**Strain along [100] under uniaxial stress as a control of the volume per atom in ZnCu2GeSe4 (I-42m)**

Using LDA in CP2K, we search for the strain along [100] under uniaxial stress at which ZnCu2GeSe4 (I-42m) has a volume per atom of 20.880 Å³, to within 0.009 Å³. Calculations are available only at -3.6, -2.4, -1.2 and 0 %.

The calculation at 0 %, the starting point, gives 20.946 Å³. The value so far is too high. Since stretching a crystal usually gives it more volume, the next run used -2.4 %, which gave 20.825 Å³. From the last two runs, a linear estimate puts the target at about -1.3 %. The closest available setting is -1.2 %, which gives 20.886 Å³. With this, the search for 20.880 Å³ is complete after three runs.